## Searching among sheets that contain tellurium for a chosen ionisation energy

Our question is which of 10 sheets that contain tellurium has an ionisation energy of 5.18 eV, allowing a tolerance of 0.04 eV. We calculate the ionisation energy with r2SCAN+D3(BJ) in VASP, one candidate after another. We can draw on earlier calculations here, since they give the band gap of every candidate. The table that follows summarizes them.

```
candidate                        form  band gap (eV)
Hg4TeSO8                 single layer           2.72
Bi2Sb4Te3Se6             single layer           0.99
BiSb3Te6                     2 layers           0.68
Bi2TeSe2      turned 180°, Se over Se           1.30
Bi3SbTe6                 single layer           1.14
TiGeTe6                  single layer           0.56
AsPTe3                   single layer           0.54
InSiTe3                      3 layers           0.81
Sb2TeSe2      turned 180°, Se over Te           0.77
Mo5Te2Se8                single layer           1.47
```

Earlier results for sheets that contain tellurium show that those with a larger band gap mostly have a higher ionisation energy as well, and we can use this to guide our choice. We begin with TiGeTe6, whose ionisation energy comes out as 4.91 eV. That falls short of the target, so we move to a larger band gap and calculate Sb2TeSe2 (0.77 eV). The result is 5.36 eV. From a linear estimate based on the last two results, the target lies at a band gap of about 0.69 eV. Among those left, BiSb3Te6 is nearest (0.68 eV) and gives 4.94 eV. At this point the search has come to an end without a match. Judging from the results so far and the rule that guided the search, the crystal we are looking for should have a band gap between 0.68 eV and 0.77 eV. However, none of the candidates we have not yet tried falls in that range, so there is nothing left to test. The closest result we obtained was that of Sb2TeSe2, at 5.36 eV, after three runs in total.